This entry searches 13 crystals that contain silicon for a minimum direct gap of 1.356 eV. A deviation of 0.100 eV is accepted. Each candidate is calculated in turn with WC in GPAW. The table below lists one value per candidate. That value is the formation energy, taken from earlier calculations.

| candidate | structure | formation energy (eV/atom) |
|---|---|---|
| SiGeO4 | Cmmm | −2.205 |
| InSiCN | P3m1 | −0.090 |
| SiGe | zinc blende | 0.026 |
| GaSiCN | P3m1 | −0.421 |
| SiPb2O4 | I4/mmm | −1.688 |
| TiSi5N8 | F-43m | −1.055 |
| Sr2SiO4 | I4/mmm | −2.910 |
| SiPb6O8 | F-43m | −1.450 |
| ZrSi5C6 | P31m | −0.166 |
| Si3P4 | P-43m | −0.134 |
| Si5CN8 | F-43m | −0.626 |
| SiC | zinc blende | −0.258 |
| Si3N4 | I-43d | −1.080 |

Earlier results for crystals that contain silicon show a trend. Those with a higher formation energy mostly have a smaller minimum direct gap. This guides the choice of candidate.

The first candidate is Si5CN8. Its minimum direct gap comes out as 1.964 eV. The value is too high. The search moves to a higher formation energy. For ZrSi5C6, with −0.166 eV/atom, the result is 1.306 eV. The crystal matches the target within the tolerance. No further candidates are needed.